## Finding the biaxial strain in the (110) plane that gives CoSi2 (fluorite) the mean nearest-neighbour distance we want

We run VASP 6.6.1 with LDA on CoSi2 (fluorite) and change the biaxial strain in the (110) plane until the mean nearest-neighbour distance lands on 2.2919 Å, within 0.0004 Å. Here the calculations cover 0, +1, +2 and +3 % and no other settings.

We start at +3 % and get 2.2972 Å. Right now we are too high. Here the physics helps: stretching a crystal usually moves its atoms apart. That points us to +2 %, which gives 2.2946 Å. Fitting a straight line to the last two results, we land at roughly +1.0 %. The closest setting is +1 %, and there we get 2.2917 Å. This one lands close enough to 2.2919 Å, inside the tolerance, and the search ends.